To find which of 8 crystals of space group C2/m has a volume per atom of 10.46 Å³ within 0.40 Å³, candidates are calculated one at a time with PBE in VASP.

The table below gives the mean atomic mass of every candidate, which is known in advance.

| candidate | mean atomic mass (u) |
|---|---|
| CoNiSb6 | 106.02 |
| Zn4Cu | 65.01 |
| W2As3 | 118.49 |
| NaCu3Ru2S6 | 50.68 |
| Cr6Fe11C5 | 44.83 |
| FeCoW4B4 | 89.34 |
| Na2LiRh3O6 | 38.14 |
| Er11Fe4P6 | 107.10 |

Among crystals of space group C2/m, a higher mean atomic mass has mostly gone with a larger volume per atom in earlier results, and the search uses this as a guide.

The search starts with NaCu3Ru2S6, whose volume per atom comes out as 20.04 Å³.

That is too high, so a crystal with a lower mean atomic mass comes next: Na2LiRh3O6, whose mean atomic mass is 38.14 u. It gives 10.73 Å³.

This is the crystal the search was looking for, found after two runs.